The aim is to find the biaxial strain in the (001) plane at which ScBSe3 (I-4m2) attains a mean nearest-neighbour distance of 2.345 Å, to within 0.004 Å. Calculations with PBE in GPAW 26.7.0 provide the answer. Only the settings -1.5, 0, +1.5 and +3 % enter the calculations, so the answer must come from among them.

Starting at 0 %, we find 2.323 Å. The search now has a value that is too low. Because stretching a crystal usually moves its atoms apart, it turns to +1.5 %, and this run produces 2.348 Å. The value now falls within the tolerance, which ends the search after two runs. Between the runs, an interpolation places the exact value of 2.345 Å at about +1.32 %.